We look among 10 crystals that contain titanium for one with a shear modulus of 82.35 GPa, within 4.00 GPa. The shear modulus is calculated for one candidate at a time, with PET-OMat-S in UPET 0.3.1. The table lists the volume per atom of each candidate, taken from earlier calculations.

```json
[
  {"candidate": "Ti3V2C2N3 (R3m)", "volume per atom (Å³)": 9.45},
  {"candidate": "Ti5VN6 (C2/m)", "volume per atom (Å³)": 9.48},
  {"candidate": "TiAl3CoNiRh2 (Amm2)", "volume per atom (Å³)": 13.22},
  {"candidate": "TiTaC (P3m1)", "volume per atom (Å³)": 13.55},
  {"candidate": "Li3TiAl2O6 (C2/m)", "volume per atom (Å³)": 8.78},
  {"candidate": "Ti3Si3N8 (P-6)", "volume per atom (Å³)": 12.33},
  {"candidate": "TiNiSi4 (R-3m)", "volume per atom (Å³)": 14.84},
  {"candidate": "Ti4Sn2CN (P-3m1)", "volume per atom (Å³)": 14.82},
  {"candidate": "TiRe2 (P6_3/mmc)", "volume per atom (Å³)": 16.39},
  {"candidate": "TiGa5Cu2 (I4/mmm)", "volume per atom (Å³)": 14.85}
]
```

The choice follows a trend from earlier results for crystals that contain titanium: where the volume per atom is larger, the shear modulus is mostly lower. For Ti4Sn2CN, the first candidate, the shear modulus is 78.26 GPa. Below the target, the search moves to a smaller volume per atom and takes TiTaC (13.55 Å³). This gives 83.26 GPa. This crystal is the one sought, and the search stops.